## Finding the pressure that gives LiZnP (half-Heusler) its target minimum direct gap

We want the pressure at which the minimum direct gap of LiZnP (half-Heusler) comes to 2.77 eV, give or take 0.04 eV. Calculations with HSE06 in Quantum ESPRESSO should tell us. All structures used here come from an earlier relaxation with r2SCAN. Keep in mind that the calculations can only be done at 0, 3, 6, 9 and 12 GPa.

We start at 0 GPa and get 2.51 eV. Too low at the very first setting, which was already at the edge of the range. So the search can only continue on one side, and 3 GPa is the next stop. It returns 2.76 eV. The search ends here, since this is within the tolerance. Total: two runs.